The share of Sb replaced by As at which the maximum zone-centre vibration frequency of InSb (zinc blende) reaches 198.9 cm⁻¹, within 2.0 cm⁻¹, is sought here by calculations with PET-OMat-S+D3(BJ) in UPET 0.3.1. The settings considered here are restricted to 0, 25, 50, 75 and 100 %.

A first calculation at 0 % gives 167.7 cm⁻¹. The first calculation used the setting at one end of the range and gave a value below the target. The search was accordingly restricted to the remaining side, where 50 % yielded 197.6 cm⁻¹. The target is thus reached within the tolerance, and the search was completed after two runs.